## Finding the strain along [001] under uniaxial stress that gives SrCaZr2O6 (I-42m) a wanted transverse strain

The task: find the strain along [001] under uniaxial stress at which SrCaZr2O6 (I-42m) has a transverse strain of −0.418 %, to within 0.040 %. Each run is a rigid-ion Morse calculation in LAMMPS 22 Jul 2025. The choice is limited to -2, -1, +1 and +2 %, the only settings at which runs can be made.

The first run, at +1 %, gives −0.200 %.

The value is too high. Since a crystal that is stretched in one direction usually shrinks across it, the next setting to try is +2 %, which gives −0.390 %.

This meets the target within the tolerance, and the search ends.